Calculations with VASP 6.6.1 at the PBEsol level are used to find the pressure at which SiC (R3m) has a lattice parameter a of 3.039 Å ± 0.004 Å. The data set contains runs at 0, 5, 10 and 20 GPa and at no other settings.

The first run, at 0 GPa, gives 3.080 Å.

Value so far: too high. Physically, pressure usually shortens the lattice parameters. The search therefore moves to 10 GPa, with the result 3.038 Å.

This is within the tolerance, and the search ends.

Interpolating between the calculated points gives about 9.76 GPa for exactly 3.039 Å.